This study searches for the share of Se replaced by Te that brings the lattice parameter b of Cd4Se3S (Pmm2) to 8.883 Å, to within 0.020 Å, using PET-OMat-S+D3(BJ) calculations in UPET 0.3.1. Runs can be performed at 0, 33.3, 66.7 and 100 %, and at no settings in between.

We start at 0 %, where the calculation yields 8.574 Å.

The opening run sat at one end of the available settings, and the value it produced was too low. The remaining candidates all lie on one side, so 66.7 % comes next. Its result is 8.873 Å. This is within the tolerance of the target, so the search ends here.